At what uniaxial strain along x does the shortest interatomic distance of ZnO (wurtzite) reach 1.990 Å, within 0.001 Å? Calculations with PBE in the unnamed code answer this. Runs are available only at -2.4, -1.8, -1.2, -0.6 and 0 %.

The first run, at 0 %, gives 1.999 Å. So far the result is too high. Since stretching a crystal usually moves its atoms apart, the search moves to −1.2 %. The value there is 1.990 Å. This is within the tolerance of the target. The search ends.